# Finding the share of P replaced by As that gives Al2In2SbP3 (Amm2) a set volume per atom

The task was to find the share of P replaced by As that brought the volume per atom of Al2In2SbP3 (Amm2) to 26.227 Å³, within 0.100 Å³. Calculations were done with PBEsol in VASP. Runs were possible only at 0, 33.3, 66.7 and 100 %.

Starting at 33.3 %, we obtained 25.531 Å³. The value was below the target, and the direction was not yet known, so we tried 66.7 % next. This gave 26.238 Å³.

It was within the tolerance, so the search stopped there. Interpolated between the runs, 26.227 Å³ itself corresponded to about 66.2 %.